Locating the pressure at which MoC (WC type) reaches the wanted mean nearest-neighbour distance

At which pressure does the mean nearest-neighbour distance of MoC (WC type) come to 2.1751 Å, within 0.0009 Å? We answer this with PBEsol runs in VASP. The setup allows runs at 0, 2.5, 5 and 10 GPa and at no other settings.

We begin with 0 GPa, which yields 2.1819 Å. The current value is too high. Because pressure usually brings the atoms closer together, the search continues with 2.5 GPa and gets 2.1772 Å.

Still short of the target after a step in the right direction. A run further on, at 5 GPa, gives 2.1726 Å. No setting meets the target. The neighbouring settings 2.5 GPa and 5 GPa bracket 2.1751 Å, yet both miss the tolerance. 2.5 GPa comes closest at 2.1772 Å, and linear interpolation puts the target near 3.6 GPa.